Here the task is to find, among 11 crystals of space group P4/nmm, a crystal with a volume per atom of 18.29 Å³, within 0.50 Å³. The volume per atom is calculated in VASP with PBE, candidate by candidate. Below, each candidate is listed with its mean atomic mass, which is already known.

| candidate | mean atomic mass (u) |
|---|---|
| Zr2B | 64 |
| ScAlN2 | 25 |
| Pr2B | 98 |
| HfF2 | 72 |
| CaGaF3 | 33 |
| Mg2Zn3O | 43 |
| AlO | 21 |
| SiF2 | 22 |
| TbOsB | 120 |
| WTe | 156 |
| Pt2Se | 156 |

Among crystals of space group P4/nmm, a higher mean atomic mass has mostly gone together with a larger volume per atom in earlier results, and the choice of candidates follows this trend.

The first candidate is Mg2Zn3O, whose volume per atom comes out as 14.45 Å³.

Too low a result calls for a higher mean atomic mass. The choice falls on HfF2, whose mean atomic mass is 72 u, and it gives 11.56 Å³.

With HfF2, the value moved away from the target instead of toward it. Evidently the mean atomic mass is not the only factor, and the search goes on. To raise the value, a crystal with a higher mean atomic mass is needed. TbOsB, with 120 u, gives 18.15 Å³.

This crystal meets the target, and the search ends after three runs.